We search 10 lead-doped crystals for a substitution energy of 0.77 eV, allowing 0.10 eV. The candidates are calculated one after another with r2SCAN, using VASP 6.6.1.

We begin from earlier calculations, which give the following distance to the site's neighbours for the candidates.

```
candidate    crystal structure                      defect  mean distance to neighbours (Å)
AlGeP                     P3m1  Pb-doped, cell of 24 atoms                            2.605
LiBi                    P4/mmm  Pb-doped, cell of 32 atoms                            3.260
ScN                zinc blende  Pb-doped, cell of 32 atoms                            2.356
CdAs2                   I4_122  Pb-doped, cell of 24 atoms                            2.899
In2O3                     R-3c  Pb-doped, cell of 30 atoms                            2.314
Al                      I4/mmm  Pb-doped, cell of 36 atoms                            2.965
GeSn                      P3m1  Pb-doped, cell of 24 atoms                            2.831
GaAlAs2                   P3m1  Pb-doped, cell of 48 atoms                            2.718
AuSb2                     Pa-3  Pb-doped, cell of 24 atoms                            2.897
Ga3AgAs2Se2              P-4m2  Pb-doped, cell of 32 atoms                            2.770
```

For lead-doped crystals, earlier results show that distance to the site's neighbours and substitution energy mostly move in opposite directions: a larger distance to the site's neighbours usually means a lower substitution energy. The choice follows from this.

For the first candidate, Pb-doped ScN, the calculation gives 5.72 eV.

The value exceeds the target, which points to a crystal with a larger distance to the site's neighbours. Pb-doped LiBi has 3.260 Å, and its calculation gives 0.09 eV.

The value falls short of the target, which points to a crystal with a smaller distance to the site's neighbours. Pb-doped Al has 2.965 Å, and its calculation gives 1.84 eV.

To summarize the outcome: the wanted crystal should have a distance to the site's neighbours between 2.965 Å and 3.260 Å, judging by the results and by the rule used throughout. None of the untried candidates lies there, so the search stops without a match. For reference, the closest value is 0.09 eV, found for Pb-doped LiBi.